# Finding the strain along [010] under uniaxial stress at which V2MoO8 (Cmm2) reaches a target band gap

At which strain along [010] under uniaxial stress does the band gap of V2MoO8 (Cmm2) come to 2.577 eV, within 0.010 eV? This is determined with evGW0@r2SCAN in VASP. Before the calculations, each structure was relaxed with r2SCAN. Computations were restricted to -2.25, -1.5, -0.75 and 0 %.

A first run at 0 % gives 2.518 eV. The value from the first run, made at an extreme setting, is below the target. The search therefore moves to the settings on one side, starting with −0.75 %, which gives 2.577 eV. The target of 2.577 eV is thus met within tolerance, after two runs.